Using VASP with PBEsol, we search for the strain along [0001] under uniaxial stress at which Zn3AlGaO6 (R3m) reaches a volume per atom of 10.94 Å³, within 0.01 Å³. Calculations are available only at the following settings: -3, -1.5, 0, +1.5 and +3 %.

The search begins at 0 %, where the result is 10.87 Å³. The value so far is too low. Since stretching a crystal usually gives it more volume, the next setting should lie on the side this indicates, so we try +3 %. It gives 11.02 Å³. A straight line through the last two runs reaches the target at about +1.4 %. The nearest available setting is +1.5 %, which gives 10.94 Å³. That is close enough to 10.94 Å³, and the search stops after three runs.